Biaxial strain in the (001) plane needed to reach a target strain normal to the plane in K3TeF (Pm-3m)

We look for the biaxial strain in the (001) plane at which the strain normal to the plane of K3TeF (Pm-3m) equals -0.6 %, allowing a tolerance of 0.1 %. The answer comes from calculations with PBEsol in VASP. For this question, results exist at -2.4, -1.2, +1.2 and +2.4 % only.

The first run, at +2.4 %, gives -1.1 %.

The value so far is too low. Since a crystal that is stretched in a plane usually gets thinner across it, the next setting to try is +1.2 %, which gives -0.6 %.

The value of -0.6 % at +1.2 % meets the target of -0.6 %, so the search is complete after two runs.